The task is to find which of 9 crystals that contain silicon has a minimum direct gap of 3.002 eV, to within 0.200 eV. Calculations with LAK in VASP give the minimum direct gap of one candidate at a time. Before these calculations, the crystal structures had been relaxed with HSE06.

The table below lists the mean atomic mass of each candidate, which is already known.

| candidate | structure | mean atomic mass (u) |
|---|---|---|
| SiGe6O8 | F-43m | 39 |
| Cd4SiSnO8 | P2/m | 52 |
| SiPb6O8 | F-43m | 93 |
| Si3Sn3N8 | Pm | 39 |
| GaSiO3 | P-31m | 29 |
| BaSiF6 | R-3m | 35 |
| Si2N2O | Cmc2_1 | 20 |
| SiSn6O8 | F-43m | 58 |
| CdCu2SiTe4 | Ama2 | 97 |

The choice follows a trend from earlier results for crystals that contain silicon: those with a higher mean atomic mass mostly have a smaller minimum direct gap.

We begin with GaSiO3 and obtain 4.796 eV.

To bring the result down, the next candidate is Cd4SiSnO8, whose mean atomic mass of 52 u is higher. It gives 1.572 eV.

Too low, so we pick a crystal with a lower mean atomic mass. The choice is BaSiF6, at 35 u, which gives 8.549 eV.

That is too high, so the next candidate has a higher mean atomic mass: SiGe6O8, at 39 u. It gives 3.062 eV.

With this result, the search has found the crystal it looks for.